At which isotropic strain does the band gap of CdI2 (CdI2 type) come to 1.94 eV, within 0.02 eV? We settle this by calculations with PBEsol in the unnamed plane-wave code. Calculations are available only at the following settings: -3, -2.5, -2, -0.5, 0, +1, +1.5, +2, +2.5 and +3 %.

At 0 %, the first run gives 2.17 eV. Since the result is too high and one point says nothing about the trend, we add a run at -2 %. It gives 2.05 eV. From a linear estimate based on the last two runs, the target should be reached near -3.83 %. The closest setting we can use is -3 %, and it yields 1.95 eV. Since this agrees with 1.94 eV within the tolerance, the search is complete after three runs.